**Locating the strain along [010] under uniaxial stress at which W5Si9Ge (Fmm2) reaches a target density**

This section determines the strain along [010] under uniaxial stress that gives W5Si9Ge (Fmm2) a density of 10.33 g/cm³, within 0.01 g/cm³, from PET-MAD-S 1.6 calculations in UPET. The available settings are limited to -2.4, -1.6, -0.8 and 0 %.

The first run, at 0 %, gives 10.20 g/cm³.

We know that stretching a crystal usually lowers its density. As the present value is too low, the search continues with -0.8 % and obtains 10.27 g/cm³.

The last two runs define a straight line that meets the target at about -1.49 %. We therefore calculate at -1.6 %, the nearest option, which gives 10.33 g/cm³.

The search therefore ends after three runs, since the result falls within the tolerance.